The aim here is to find which of 11 crystals that contain arsenic has a minimum optical phonon frequency of 65 cm⁻¹ within 3 cm⁻¹, calculating the minimum optical phonon frequency with PET-OMAD-S in UPET for one candidate at a time.

Previous calculations supply the volume per atom for all candidates, listed in the table that follows.

| candidate | volume per atom (Å³) |
|---|---|
| Al2AsP (R-3m) | 16.953 |
| Al7GaAs4P4 (Pmm2) | 21.600 |
| Nb6WAs5C2 (P3m1) | 15.102 |
| Li2AlGa2As (P3m1) | 17.600 |
| AlGaIn6As8 (Pm) | 26.880 |
| Mg2CuAsP (P3m1) | 18.087 |
| GaAl3As4 (R3m) | 22.860 |
| TaNb5As6 (P-6m2) | 17.111 |
| Ge5As3 (Pm-3m) | 19.057 |
| MoSiAs (P4/nmm) | 15.075 |
| Ga4BAs5 (R3m) | 20.813 |

For crystals that contain arsenic, previous results indicate that the minimum optical phonon frequency is mostly lower when the volume per atom is larger, and the search made use of this.

1. Starting with Ge5As3, the calculation yields 13 cm⁻¹.
2. To raise the value, the search moves to a smaller volume per atom and takes MoSiAs (15.075 Å³), which gives 122 cm⁻¹.
3. A linear estimate based on the last two results suggests a volume per atom of about 17.157 Å³. The nearest remaining candidate is TaNb5As6, at 17.111 Å³, with a result of 63 cm⁻¹.

That matches 65 cm⁻¹ within the tolerance, so this crystal is the one being looked for.